The task is to find, among 11 crystals of space group P4mm, one whose mean nearest-neighbour distance is 2.0749 Å within 0.0300 Å. Candidates are calculated one by one with SevenNet-l3i5, using SevenNet.

Already available for all candidates is the mean atomic mass, listed in the following table.

| candidate | mean atomic mass (u) |
|---|---|
| HfTiPb2O6 | 73.7 |
| BaSnS3 | 70.4 |
| TiSnPb2O6 | 67.7 |
| TaNb2VO10 | 41.3 |
| BaPd2AsP | 91.2 |
| Cu8Sb3As | 79.0 |
| SrTi2SnO6 | 39.8 |
| WSeO6 | 44.9 |
| Fe2Co3Ag3 | 76.5 |
| HfTiRu2O8 | 46.4 |
| Hf5Nb3C8 | 79.2 |

In the search that follows, one guide is the trend seen earlier for crystals of space group P4mm: where the mean atomic mass is higher, the mean nearest-neighbour distance is mostly larger as well.

A first calculation, for WSeO6, yields a mean nearest-neighbour distance of 1.7537 Å. With the last value too low, TiSnPb2O6 is taken next, as its mean atomic mass (67.7 u) is higher. The calculation yields 2.0734 Å. That matches the target of 2.0749 Å within the tolerance, so this is the crystal that was looked for.